# Selecting a crystal from films that contain chlorine by its electron affinity

I search 12 films that contain chlorine for an electron affinity of 2.132 eV, within 0.100 eV, calculating each candidate in turn with PBE in Quantum ESPRESSO.

From earlier calculations I already have the band gap for every candidate:

```json
[
  {"candidate": "Ca2ClF3(11-20)", "crystal structure": "R3m", "film": "7.8 Å", "band gap (eV)": 5.1},
  {"candidate": "CsGeCl3(11-20)", "crystal structure": "R3m", "film": "3.9 Å", "band gap (eV)": 3.5},
  {"candidate": "Cs2PbCl6(110)", "crystal structure": "Fm-3m", "film": "7.6 Å", "band gap (eV)": 1.6},
  {"candidate": "CaCdAsCl(11-20)", "crystal structure": "P-6m2", "film": "7.0 Å", "band gap (eV)": 1.7},
  {"candidate": "BaCSNCl(010)", "crystal structure": "P2_1/m", "film": "4.6 Å", "band gap (eV)": 4.2},
  {"candidate": "CdSbS2Cl(001)", "crystal structure": "Pnma", "film": "12.8 Å", "band gap (eV)": 0.9},
  {"candidate": "Na5Br4Cl(100)", "crystal structure": "I4/mmm", "film": "6.3 Å", "band gap (eV)": 3.3},
  {"candidate": "CsClO3(100)", "crystal structure": "Pmn2_1", "film": "9.8 Å", "band gap (eV)": 5.1},
  {"candidate": "Rb2BrCl(110)", "crystal structure": "P4/mmm", "film": "14.5 Å", "band gap (eV)": 3.9},
  {"candidate": "Na3BrCl2(11-20)", "crystal structure": "P-6m2", "film": "4.0 Å", "band gap (eV)": 4.8},
  {"candidate": "Cs2PtI3Cl3(11-20)", "crystal structure": "R3m", "film": "4.0 Å", "band gap (eV)": 1.6},
  {"candidate": "CsK3Cl4(11-20)", "crystal structure": "R-3m", "film": "4.6 Å", "band gap (eV)": 4.5}
]
```

For films that contain chlorine, earlier results link a larger band gap to a lower value of electron affinity in most cases. I pick candidates with this in mind.

First I calculate Ca2ClF3(11-20) and get 1.509 eV. Too low, so I move to a smaller band gap and pick BaCSNCl(010) (4.2 eV). The result is 2.209 eV. The result lies within the tolerance, so this crystal is the one sought.